**Finding the strain along [100] under uniaxial stress that gives ZrHf2TiN4 (C2/m) a target uniaxial stress**

A uniaxial stress of 5.4 GPa, within 0.7 GPa, is targeted for ZrHf2TiN4 (C2/m) by varying the strain along [100] under uniaxial stress. All runs were made in GPAW with PBEsol. Runs can only be performed at the following settings: -2, -1, +1 and +2 %.

At +2 %, a value of 7.1 GPa is obtained.

The value so far is too high. Since more stretching needs more tensile stress, the next run uses -1 %, which gives -3.6 GPa.

The results at -1 % and +2 % bracket the target. A run at +1 %, between the two, yields 3.5 GPa.

The search ends without a match. The settings +1 % and +2 % are neighbours and bracket the target of 5.4 GPa, yet both results lie outside the tolerance. +2 % comes closest, giving 7.1 GPa, and linear interpolation places the target at about +1.5 %.